**Identification of a crystal with a specified mean nearest-neighbour distance among crystals of space group P4/mmm**

The aim is to identify which of 15 crystals of space group P4/mmm has a mean nearest-neighbour distance of 2.3705 Å within 0.0300 Å. Candidates are calculated one after another with PBEsol in VASP 6.6.1.

The mean atomic mass of each candidate is already known and is listed in the following table.

| candidate | mean atomic mass (u) |
|---|---|
| HfCrC2 | 64 |
| CeHfN2 | 87 |
| CoSi | 44 |
| Ba2CeMoSe6 | 98 |
| SrZrSO2 | 49 |
| CsZn4Sb2As | 89 |
| Al3Rh2Ru | 65 |
| PtIr | 194 |
| CsCdIBr2 | 106 |
| MnFe3 | 56 |
| Mg2AgPt | 88 |
| TaFePb2O6 | 75 |
| NbAu3 | 171 |
| AlCuPt2 | 120 |
| Co4Ni5Mo3 | 68 |

The choice of candidates is guided by earlier results for crystals of space group P4/mmm, in which a higher mean atomic mass mostly goes with a larger mean nearest-neighbour distance.

For CsZn4Sb2As, the first candidate, the calculated mean nearest-neighbour distance is 2.8085 Å. The last result exceeds the target. A candidate with a lower mean atomic mass is therefore calculated: CoSi (44 u), which yields 2.3878 Å. The search ends here, since this crystal reaches the target of 2.3705 Å within the tolerance after two runs.